## Setting the biaxial strain in the (111) plane for a target strain normal to the plane in Mn2FeCo (F-43m)

For Mn2FeCo (F-43m), the goal is a strain normal to the plane of 1.39 %, with a tolerance of 0.10 %. The setting to vary is the biaxial strain in the (111) plane, and each run is an MEAM calculation in LAMMPS 22 Jul 2025. The available runs cover -2, -1, +1 and +2 % and nothing in between.

The search opens at -1 %, where the result is 0.65 %. The value so far is too low. Since a crystal that is stretched in a plane usually gets thinner across it, the next setting to try is -2 %, which gives 1.41 %. This lies close enough to the target to end the search.